Among 11 crystals that contain iridium, we calculate the formation energy of one candidate at a time with PBE in VASP, looking for one within 0.0400 eV/atom of -0.8002 eV/atom.

The mean atomic mass of every candidate is already known:

```
candidate            mean atomic mass (u)
Al6Co2NiIr3 (P-3m1)                 76.26
Al6Co2AgIr3 (P-3m1)                 80.36
KGdIr2S6 (P4/mmm)                   77.31
TaIrSi (Pnma)                      133.75
IrRu2MoO8 (Pmmm)                    51.53
PtIr3Si2Ge2 (Amm2)                 121.65
NiIr3 (Cu3Au type)                 158.84
Pt5IrSi5Ge (Pm)                    115.06
Al3Rh2Ir (Cmmm)                     79.83
Al3CuIr (P3m1)                      67.34
Rh5Ir (C2/m)                       117.80
```

The choice is guided by a pattern seen earlier in crystals that contain iridium. Those whose mean atomic mass is higher mostly have a higher formation energy.

The search begins with Rh5Ir, giving -0.0105 eV/atom. That is too high, so the next pick has a lower mean atomic mass: IrRu2MoO8, at 51.53 u. It gives -1.1921 eV/atom. Drawing a straight line through the last two points suggests a mean atomic mass of roughly 73.51 u. The nearest remaining candidate is Al6Co2NiIr3 (76.26 u), which gives -0.7787 eV/atom. This crystal fits the target of -0.8002 eV/atom, and the search ends here.